Sought is the share of N replaced by P at which AlN (wurtzite) has a mean nearest-neighbour distance of 2.1163 Å, within 0.0200 Å. Calculations with PBEsol in SIESTA are used. Results can be obtained at 0, 16.7, 66.7, 83.3 and 100 % and at no intermediate or additional settings.

The first run, at 16.7 %, gives 1.9363 Å. Since the result is too low and one run does not show the direction, 0 % is tried next. The result is 1.8958 Å.

A linear estimate from the last two runs puts the target near 91 %. At 83.3 %, the closest setting available, 2.1826 Å is obtained. The linear estimate based on the last two runs is 64 %. Taking the nearest available setting, 66.7 %, yields 2.0774 Å. The target of 2.1163 Å is bracketed by the adjacent settings 66.7 % and 83.3 %, neither of which is close enough. The best available result is therefore 2.0774 Å, from 66.7 %. A straight line between the two results reaches 2.1163 Å at approximately 73 %.